At which thickness of a film with (110) faces does the mean nearest-neighbour distance of AlAs (zinc blende) reach 2.431 Å, within 0.003 Å? Calculations with r2SCAN in VASP 6.6.1 answer this. Only the settings 4, 8, 12 and 16.1 Å are available for the runs, so the answer has to be one of these.

A first run is made at 12 Å, and it gives 2.436 Å. Too high so far. To learn which way the value moves, we make a second run at 16.1 Å, which gives 2.442 Å.

That step was in the wrong direction. On the other side, at 4 Å, the result is 2.383 Å. With the target somewhere between the results at 4 Å and 12 Å, the next setting is 8 Å, lying between them. This gives 2.429 Å. This meets the target of 2.431 Å within the tolerance, and the search ends.